## Adjustment of shear strain between [010] and [100] to meet a mean nearest-neighbour distance specification for WMoN2 (Pmm2)

Question: at which shear strain between [010] and [100] does the mean nearest-neighbour distance of WMoN2 (Pmm2) reach 2.156 Å, within 0.002 Å? Calculations with PET-MAD-S 1.6 in UPET 0.3.1 are used to answer it. Runs are available only at 0, +2.25, +4.5 and +6.75 %.

Run 1 was made at 0 % and gave 2.166 Å. Too high at the extreme setting means every candidate left lies on one side of it. The next run uses +2.25 % and returns 2.155 Å.

Since this is within tolerance, the search ends after two runs. An exact value of 2.156 Å would correspond to roughly +2.05 %, interpolated between runs.